## Volume per atom of BaO (NiAs type) as a function of share of Ba replaced by Sr

The aim is to find the share of Ba replaced by Sr for which BaO (NiAs type) has a volume per atom of 16.6 Å³, with a tolerance of 0.2 Å³. Each run is a calculation with PBEsol in the unnamed plane-wave code. Keep in mind that runs exist for 0, 33.3, 66.7, 83.3 and 100 % only.

We start at 83.3 %, which gives 17.1 Å³. That is too high, and one run alone does not show which way to go, so a second run is made at 100 %. It gives 16.5 Å³. Since this is within the tolerance, the search is complete. For an exact value of 16.6 Å³, interpolation between the runs gives about 97.2 %.